Aim of this series: the biaxial strain in its plane giving SnSb2Te4 (single layer) a band gap of 0.589 eV within 0.010 eV, found from runs with PBEsol in GPAW 26.7.0. We could run the calculations at -1.5, 0, +1.5 and +3 %, and at no other settings.

Run 1 was made at 0 % and gave 0.557 eV.

Too low. With only one point the direction was not known, so a second run followed at −1.5 %, giving 0.596 eV.

The search ended here, since the result was inside the tolerance. Total: two runs.

By interpolation between the runs, the setting for exactly 0.589 eV was about −1.23 %.